Sought is the share of C replaced by Ge at which SiC (wurtzite) has a lattice parameter c of 6.20 Å, within 0.07 Å. Calculations with r2SCAN in VASP are used. Calculations can be carried out only at 0, 33.3, 66.7, 83.3 and 100 %.

At 33.3 %, a value of 5.46 Å is obtained.

The value is too low. To find which way to go, a run at 83.3 % is made, giving 6.21 Å.

With this, 6.20 Å is matched within the tolerance after two runs, and the search is closed.